Calculations with PBEsol in VASP show at which strain along [111] under uniaxial stress the density of MnFe2Si (Heusler) comes to 7.728 g/cm³, within 0.009 g/cm³. We can compute results at -2, -1, 0, +1 and +2 %, and at no other setting.

First, a run at 0 %. It gives 7.683 g/cm³.

The value so far is too low. It is known that stretching a crystal usually lowers its density. The next run therefore used -1 % and gave 7.726 g/cm³.

This is close enough to the target of 7.728 g/cm³. The search stops here.